Which of 11 crystals of space group I-4m2 has an elastic constant C12 of 35.32 GPa within 0.90 GPa? To answer this, the elastic constant C12 was calculated candidate by candidate using LDA in CP2K. Values of the formation energy from earlier calculations are collected below for all candidates.

<table>
<tr><th>candidate</th><th>formation energy (eV/atom)</th></tr>
<tr><td>In2CuBiSe2</td><td>-0.2041</td></tr>
<tr><td>GaIn2Bi2P</td><td>-0.0186</td></tr>
<tr><td>Ge5Pb</td><td>0.1087</td></tr>
<tr><td>Ga2InAs2P</td><td>-0.2869</td></tr>
<tr><td>Cd3SeS2</td><td>-0.6178</td></tr>
<tr><td>B3PN2</td><td>-0.7988</td></tr>
<tr><td>GaIn2Sb2P</td><td>-0.1290</td></tr>
<tr><td>Si4GeSn</td><td>0.0848</td></tr>
<tr><td>GaIn2As2P</td><td>-0.2396</td></tr>
<tr><td>In2CuAsSe2</td><td>-0.3379</td></tr>
<tr><td>AlIn2Sb2N</td><td>0.0693</td></tr>
</table>

Within crystals of space group I-4m2, earlier results link a higher formation energy to a lower elastic constant C12 in most cases. The candidates were chosen on this basis. Starting with GaIn2As2P, the elastic constant C12 comes out as 29.15 GPa. This is below the target, so a crystal with a lower formation energy was chosen next: In2CuAsSe2, whose formation energy is -0.3379 eV/atom. It gives 34.65 GPa. With this result within the tolerance, the search is complete. It required two runs.